## Screening crystals of space group P-43m by maximum zone-centre phonon frequency without LO shift

The goal here is to find, among 9 crystals of space group P-43m, a crystal with a maximum zone-centre phonon frequency without LO shift of 762.01 cm⁻¹, within 20.00 cm⁻¹. Each candidate is calculated separately with r2SCAN in the unnamed code.

The mean nearest-neighbour distance of each candidate is known from earlier calculations and is listed below.

```
candidate    mean nearest-neighbour distance (Å)
Zn4SeS3                                    2.354
Ge3C5                                      1.777
Lu3YNi4Sb4                                 2.699
Ti4PdPt3Ge4                                2.566
Hf3GeO8                                    1.954
Al4PN3                                     1.992
Zr4PdPt3Ge4                                2.663
Hf4PdPt3Ge4                                2.648
AlIn3P4                                    2.452
```

We can narrow the search with a trend seen in earlier results for crystals of space group P-43m: those with a larger mean nearest-neighbour distance mostly have a lower maximum zone-centre phonon frequency without LO shift.

For Al4PN3, the first candidate, the calculated maximum zone-centre phonon frequency without LO shift is 603.40 cm⁻¹.

Too low. The next choice is Ge3C5, with a smaller mean nearest-neighbour distance of 1.777 Å, and it yields 852.92 cm⁻¹.

From a linear estimate, a mean nearest-neighbour distance of about 1.855 Å should hit the target. Of the remaining crystals, Hf3GeO8 is closest at 1.954 Å, and its result is 760.86 cm⁻¹.

Since this is close enough to 762.01 cm⁻¹, we have found the crystal and stop here after three runs.